A search among films with (11-20) faces for a prescribed ionisation energy

Calculations with PBE+D4 in VASP are used to identify which of 12 films with (11-20) faces has an ionisation energy of 5.641 eV, within 0.100 eV. The candidates are treated one at a time. The crystal structures used here had previously been relaxed with PBEsol.

The band gap of each candidate is known from earlier calculations and is listed below.

```
candidate	crystal structure	film	band gap (eV)
MgCdSeS(11-20)	R3m	6.2 Å	2.25
Al2GaP2N(11-20)	P3m1	5.5 Å	0.67
Cd2SeS(11-20)	R3m	6.3 Å	1.66
K2ZnCdBi2(11-20)	P-6m2	9.6 Å	0.63
GaAs(11-20)	wurtzite	8.0 Å	1.40
In2AsP(11-20)	R3m	10.6 Å	0.91
K3Ca3Se2C3O7F3(11-20)	–	8 Å, Se at the surface	2.80
CaAl2Si2(11-20)	P-3m1	8.3 Å	0.39
Ca2BrN(11-20)	R-3m	5.5 Å	0.58
BaSrNF(11-20)	R3m	7.7 Å	0.66
GaAlAs2(11-20)	P3m1	6.0 Å	0.84
SrAl2Si2(11-20)	P-3m1	4.2 Å	0.70
```

The choice is guided by earlier results for films with (11-20) faces, in which those with a larger band gap mostly also have a higher ionisation energy.

1. The first candidate is GaAs(11-20), whose ionisation energy comes out as 5.160 eV.
2. This is too low, so a crystal with a larger band gap is taken next: Cd2SeS(11-20), whose band gap is 1.66 eV. It gives 5.704 eV.

The result matches the target of 5.641 eV, so this is the crystal that was looked for.